The aim is to find the pressure that gives H4C8N (P-1) a band gap of 1.284 eV, within 0.020 eV. This is worked out with a series of calculations using LDA in VASP. Before these calculations, the structures had been relaxed with HSE06+D3. Results can be obtained for 0, 1, 2, 3 and 4 GPa and nothing in between.

To begin with, a run at 0 GPa gives 1.489 eV.

The opening run sat at one end of the range of settings, and its value was too high. With only one direction left to explore, we move to 1 GPa, which produces 1.375 eV.

The last two runs, joined by a straight line, reach the target at roughly 1.8 GPa. So the next run is at 2 GPa, the nearest setting available, giving 1.286 eV.

This meets the target of 1.284 eV within the tolerance, so no further runs are needed. In all, the search took three runs.